Calculations with r2SCAN in the unnamed code were used to determine the biaxial strain in the (0001) plane at which the electronic permittivity of GaP (wurtzite) reaches 9.244, within 0.009. No settings other than -1.5, -0.75, 0, +0.75 and +1.5 % were considered in the calculations.

The value obtained in the first run, at 0 %, is 9.189. The result lies below the target. To find the direction, a second run is performed at -0.75 %, which yields 9.150. The last two runs, joined by a straight line, place the target at about +1.06 %. At +0.75 %, the nearest setting available, 9.240 is obtained. This value lies within the tolerance, so the search was concluded after three runs.